Search for the pressure at which LiZrPt2 (Heusler) reaches a given lattice parameter a

Goal: a lattice parameter a of 6.293 Å for LiZrPt2 (Heusler), within 0.004 Å, by varying the pressure. All runs use PBEsol in VASP 6.6.1. The available settings are 0, 2, 4 and 6 GPa. Runs at other settings are not possible.

A first run at 0 GPa yields 6.343 Å. The current value is too high. Since pressure usually shortens the lattice parameters, the next run uses 2 GPa, which gives 6.317 Å. Drawing a straight line through the last two runs puts the target at about 3.8 GPa. The run at 4 GPa, nearest to it, gives 6.292 Å. The tolerance is met, which completes the search after three runs.